Target: a band gap of 1.637 eV, within 0.070 eV. Candidates: 13 crystals that contain bismuth. Method: PW91 in FLEUR, one calculation per candidate. For the record, PBE+D3(BJ) was used to relax the crystal structures before these values were calculated. For every candidate, the mean atomic mass is known in advance, as the table shows.

| candidate | mean atomic mass (u) |
|---|---|
| BiSeCl (Pnma) | 108 |
| BiSbTe2S (R3m) | 124 |
| BiSCl (Pnma) | 92 |
| Bi2TeSeS (R3m) | 131 |
| BiPTe2 (P3m1) | 124 |
| ScBiTe2S (R3m) | 108 |
| TaBi2SbI2 (P-6m2) | 162 |
| BiAsTe2 (P3m1) | 135 |
| Bi2Te2S (R3m) | 141 |
| Bi2Se3 (R-3m) | 131 |
| Bi2S3 (R-3m) | 103 |
| BiSe (P-3m1) | 144 |
| NbBi2SbI2 (P-6m2) | 148 |

For crystals that contain bismuth, earlier data suggest the mean atomic mass and the band gap mostly move in opposite directions: a higher mean atomic mass usually means a smaller band gap. This steers the search. We start with Bi2Te2S. Its band gap comes out at 0.599 eV. Since the value falls short, we turn to BiSeCl, with a lower mean atomic mass of 108 u. The result is 1.648 eV. This is the crystal we were looking for, found after two runs.